The aim is to find the share of Sn replaced by Pb at which SiGeSn (Cm) has a formation energy of 0.13 eV/atom within 0.01 eV/atom, using r2SCAN calculations in GPAW. Runs are available only at 0, 25, 50, 75 and 100 %.

A first calculation at 0 % yields 0.09 eV/atom. A run at one limit of the range gave a value that is too low. The search can only move inward from there. Next comes 50 %, with a result of 0.16 eV/atom. A straight line through the last two runs reaches the target at about 29 %. The nearest available setting, 25 %, gives 0.13 eV/atom. The search is complete after three runs, since this value is within the tolerance.